Out of 8 crystals of space group P6_3mc that contain oxygen, the goal is one with a volume per atom of 20.894 Å³, within 0.400 Å³. Candidates are calculated one after another with r2SCAN+rVV10 in the unnamed code.

The mean atomic mass is already known for every candidate, as listed below.

```
candidate  mean atomic mass (u)
SiGeO4                       27
NiO2                         30
PbO                         112
SnSiO4                       35
SrNiO3                       39
HfSiO4                       45
HfGeO4                       53
TiSiO4                       23
```

Among crystals of space group P6_3mc that contain oxygen, a higher mean atomic mass has mostly gone together with a larger volume per atom in earlier results, and we can use that to pick candidates.

1. The calculation for NiO2, the first candidate, gives 9.626 Å³.
2. We are below the target, so I chose PbO, which has a higher mean atomic mass (112 u). The calculation gives 20.923 Å³.

With 20.923 Å³, PbO is close enough to 20.894 Å³. The search needed two runs.